Search among crystals with the rock-salt structure for a target transverse speed of sound

The task is to find which of 11 crystals with the rock-salt structure has a transverse speed of sound of 3.46 km/s, within 0.10 km/s. The transverse speed of sound is calculated for one candidate at a time with MACE-MPA-0+D3(BJ) in MACE.

Values of volume per atom for each candidate, from earlier calculations, are listed below.

```
candidate  volume per atom (Å³)
SrS                      26.839
BaO                      21.291
MgS                      16.993
CsF                      27.368
MgTe                     25.388
CaS                      22.487
SrO                      17.104
CaO                      13.697
KF                       19.144
RbF                      22.416
BaSe                     35.943
```

Earlier results show that transverse speeds of sound of crystals with the rock-salt structure mostly fall as their volumes per atom rise. The choice of candidates follows this.

The first candidate is KF. Its transverse speed of sound comes out as 2.71 km/s. The result falls short of the target. The next candidate has a smaller volume per atom: CaO (13.697 Å³), which gives 4.83 km/s. The linear estimate is a volume per atom of about 17.217 Å³. Among the candidates not yet calculated, SrO is closest with 17.104 Å³. It gives 3.48 km/s. SrO meets the target with 3.48 km/s, after three runs.